BaGa2As2 (P2_1/c): mean nearest-neighbour distance against thickness of a film with (010) faces

Question: at which thickness of a film with (010) faces does the mean nearest-neighbour distance of BaGa2As2 (P2_1/c) reach 2.6606 Å, within 0.0030 Å? We answer this with PBE calculations in GPAW. Runs can be done at 5.1, 10.1, 15.2 and 20.2 Å and nowhere else. Any answer has to come from one of these settings.

The search begins at 15.2 Å, with a result of 2.6458 Å.
This is too low. One run does not show which way to go, so we try 20.2 Å next. It gives 2.6595 Å.
This value is close enough to the target of 2.6606 Å. The search took two runs.